Problem: which of 16 films with (100) faces has a work function of 3.477 eV, within 0.100 eV? The work function is calculated for one candidate at a time with PBE in SIESTA.

From earlier calculations we already have the mean nearest-neighbour distance for every candidate:

| candidate | crystal structure | film | mean nearest-neighbour distance (Å) |
|---|---|---|---|
| Ru5S2O8(100) | – | 11 Å, S at the surface | 1.9882 |
| W3Mo2(100) | C2/m | 7.0 Å | 2.6465 |
| LaPd2Ge2(100) | I4/mmm | 4.4 Å | 2.6126 |
| Li10Cd5Ag3Au2(100) | – | 11 Å, Au at the surface | 2.7441 |
| NiIrGe2(100) | Pmn2_1 | 7.3 Å | 2.4215 |
| SrCu2O3(100) | Cmmm | 6.0 Å | 2.0393 |
| TiSi2(100) | Fddd | 3.6 Å | 2.4839 |
| TiNbO4(100) | Cmmm | 13.2 Å | 1.9263 |
| Ti2SiGe3(100) | C2 | 8.6 Å | 2.5879 |
| TiCd(100) | P4/nmm | 8.6 Å | 2.8079 |
| Ti2Ga3Ge3(100) | – | 8 Å, Ge at the surface | 2.6983 |
| RuO2(100) | – | 11 Å, O at the surface | 1.9411 |
| TaWMo(100) | Fmm2 | 4.7 Å | 2.5542 |
| Ca3Au(100) | Pnma | 7.8 Å | 3.1535 |
| Rb2PtS2(100) | Immm | 7.4 Å | 2.6487 |
| HfCoNiSi2(100) | I-4m2 | 7.4 Å | 2.3324 |

Among films with (100) faces, earlier results show that the work function is mostly smaller where the mean nearest-neighbour distance is larger. This rule guides the search.

For TiNbO4(100), the first candidate, the result is 4.790 eV. To bring the value down, HfCoNiSi2(100) is calculated (mean nearest-neighbour distance 2.3324 Å, larger): 4.192 eV. Next, a linear estimate gives a mean nearest-neighbour distance of about 2.8180 Å, and TiCd(100), with 2.8079 Å, is the closest candidate left. It gives 3.361 eV. From a linear estimate, the target corresponds to a mean nearest-neighbour distance near 2.7415 Å. The closest remaining crystal is Li10Cd5Ag3Au2(100), at 2.7441 Å, and its result is 3.452 eV. Since this crystal meets the target, the search is complete after four runs.